### Finding the pressure that gives Si4GeC5 (R3m) a target lattice parameter c

I searched for the pressure that gives Si4GeC5 (R3m) a lattice parameter c of 49.731 Å, accepting a deviation of 0.040 Å. All runs used LDA with CP2K 2026.2. The available settings are limited to 0, 1.5, 3 and 6 GPa, so the answer has to be taken from among these.

At 6 GPa, the calculation gives 49.410 Å. At this point the result is too low. It is known that pressure usually shortens the lattice parameters, so the search moves to 1.5 GPa. This gives 49.938 Å. A straight line through the last two runs reaches the target at about 3.3 GPa. The nearest available setting is 3 GPa, which gave 49.752 Å. That is close enough to the target of 49.731 Å, and the search concludes after three runs.